# Screening of crystals of two elements with respect to minimum direct gap

A crystal with a minimum direct gap of 3.3 eV, within 0.1 eV, was searched for among 14 crystals of two elements. To this end, the minimum direct gap was computed with VASP 6.6.1, using LDA, for one candidate at a time. All calculations were performed on geometries previously relaxed with r2SCAN. The candidates are listed below together with their known mean atomic mass.

| candidate | structure | mean atomic mass (u) |
|---|---|---|
| SiC | R3m | 20.05 |
| CaH2 | Pnma | 14.03 |
| Ga2Se3 | Cc | 75.27 |
| SiO2 | C222_1 | 20.03 |
| ZnAs | Pbca | 70.15 |
| WN2 | P-6m2 | 70.62 |
| SnO2 | Pbcn | 50.24 |
| Ge3N4 | P6_3/m | 39.13 |
| CsI3 | Pnma | 128.40 |
| SiC | P6_3mc | 20.05 |
| SiGe2 | I4_1/amd | 57.78 |
| Sb2O5 | P2_1/c | 46.22 |
| Au2O3 | Fdd2 | 88.39 |
| GeO2 | P6_222 | 34.88 |

Earlier results for crystals of two elements show that those with a higher mean atomic mass mostly have a smaller minimum direct gap. This trend was used to guide the choice of candidates. The calculation for SnO2, chosen as the first candidate, yielded 1.4 eV. This result is too low, so a crystal with a lower mean atomic mass was chosen next: CaH2, whose mean atomic mass is 14.03 u. It gave 3.5 eV. A straight line through the last two results put the target at a mean atomic mass of about 17.48 u. Of the candidates left, SiO2 came nearest, at 20.03 u, and gave 5.5 eV. The value for SiO2 runs against the assumed trend and lies further from the target, which shows that more than the mean atomic mass is involved. Further candidates were considered. Since the value exceeded the target, Sb2O5, with a higher mean atomic mass of 46.22 u, was calculated next, yielding 0.5 eV. According to a linear estimate, the target corresponded to a mean atomic mass of about 31.55 u. The next candidate was GeO2 (34.88 u), which gave 3.3 eV. This crystal matches the target of 3.3 eV within the tolerance and was accordingly taken as the result of the search.